We ask what pressure brings the lattice parameter c of AlIn2AsP2 (P3m1) to 10.039 Å, allowing a deviation of 0.005 Å. The answer is sought through calculations with PBE+D4 in CP2K. Runs are possible at no settings other than 0, 0.5, 1 and 2 GPa, so the question can be answered only to within the spacing of this set.

The search opens with a run at 0 GPa, which gives 10.086 Å. It is known that pressure usually shortens the lattice parameters. With the current value too high, this fixes the side on which the search must continue, and the run with 1 GPa returned 10.038 Å. With this value inside the tolerance, the search comes to an end. Interpolating between the runs, one would reach exactly 10.039 Å at about 0.979 GPa.